# ScS (rock salt): adjusting share of S replaced by Se to reach a chosen Debye temperature

At which share of S replaced by Se does ScS (rock salt) have a Debye temperature of 380.3 K, within 8.0 K? We answer this question with PET-OMAD-S calculations in UPET 0.3.1. We can only run the calculations at 0, 25, 50, 75 and 100 %.

The first run, at 25 %, gives 458.2 K. Because the result is too high and one run gives no direction, we add a run at 0 %, which yields 507.3 K. A linear estimate from the last two points puts the target at about 65 %. The closest setting available is 75 %, and it yields 375.8 K. This lies within the tolerance of the target, so the search ends after three runs.